Which of 11 crystals of space group Cm has a transverse speed of sound of 4.45 km/s, within 0.10 km/s? To answer this, PBEsol calculations in VASP were run for one candidate at a time. For all candidates, the mean atomic mass was known beforehand:

```
candidate    mean atomic mass (u)
TaAg2Pt2                   157.37
YSc2InN4                    43.71
Y2Tl2TeS3                  101.29
Al4Sb3As                    68.52
Al5Sb3AsP                   60.61
Ga5InSb3As3                 87.79
Al4PN3                      22.62
Y2Tl2Te3S                  125.18
YScC3N6                     23.09
Sc2GaInO6                   37.04
In2Se2S                     83.93
```

The search drew on earlier results for crystals of space group Cm, in which a higher mean atomic mass mostly coincided with a lower transverse speed of sound.

The first calculation, for Al4PN3, returned 5.08 km/s.

Since the value exceeded the target, YSc2InN4 was chosen for its higher mean atomic mass of 43.71 u. Its result was 4.46 km/s.

This was the crystal sought, and the search for 4.45 km/s ended after two runs.